At which strain along [11-20] under uniaxial stress does the volume per atom of La2O3 (P-3m1) come to 16.009 Å³, within 0.007 Å³? Calculations with PBEsol in the unnamed code answer this. Results are available for -3, -1.5, 0, +1.5 and +3 %, and nowhere in between.

The search opens with a run at 0 %, which gives 15.962 Å³. The value so far is too low. Since stretching a crystal usually gives it more volume, the next run uses +3 %, which gives 16.062 Å³. Following a straight line through the last two points, the target should be reached near +1.4 %. At +1.5 %, the closest available setting, the result is 16.004 Å³. This is within the tolerance, so the search ends here.